### Tuning of the mean nearest-neighbour distance of Si4Ge (R3m) by strain along [0001] under uniaxial stress

The strain along [0001] under uniaxial stress at which the mean nearest-neighbour distance of Si4Ge (R3m) reaches 2.3497 Å within 0.0020 Å is sought. It is determined by Tersoff calculations with LAMMPS. The settings available for runs are limited to -2, -1, 0, +1 and +2 %.

Starting at 0 %, the result is 2.3607 Å. It is known that stretching a crystal usually moves its atoms apart. With the current value too high, -2 % was therefore chosen next, and 2.3457 Å was obtained. The linear estimate based on the last two runs is -1.5 %. Taking the nearest available setting, -1 %, yields 2.3534 Å. No setting meets the target. The target of 2.3497 Å lies between the results for the neighbouring settings -2 % and -1 %, but neither result is within the tolerance. The closest is -1 %, with 2.3534 Å. A straight-line interpolation between the two reaches the target at about -1.5 %.